The pressure at which the maximum atomic spin moment of TiV3O8 (P2/m) reaches 0.787 μB, within 0.004 μB, is sought by calculations with LDA in Quantum ESPRESSO 7.5. Prior to these calculations, the structures had been relaxed with r2SCAN. No settings other than 0, 5, 10 and 15 GPa were considered in the runs.

The first calculation, at 0 GPa, results in 0.867 μB.

A value that is too high was obtained in the first run, which used the extreme setting. Only one side is therefore left, and 5 GPa is run next, giving 0.839 μB.

A linear estimate from the last two runs places the target at about 14.3 GPa, so the nearest available setting, 15 GPa, is used. It gives 0.786 μB.

This result lies within the tolerance, so no further runs are made.